We want an electron affinity of 3.390 eV for Cd2SeS (P3m1), within 0.030 eV. The setting to change is the thickness of a film with (11-20) faces. All runs are HSE06 calculations in VASP. Before these calculations, all structures had been relaxed with PBEsol. The available settings are 4.2, 6.3, 8.4 and 10.5 Å. Runs at any other setting are not possible.

The first run, at 6.3 Å, gives 3.661 eV.

The value is too high. We do not yet know the direction, so a second run is made at 8.4 Å. The result is 3.865 eV.

That step made things worse. We go the other way, to 4.2 Å, which gives 3.379 eV.

This meets the target. The search is over after three runs.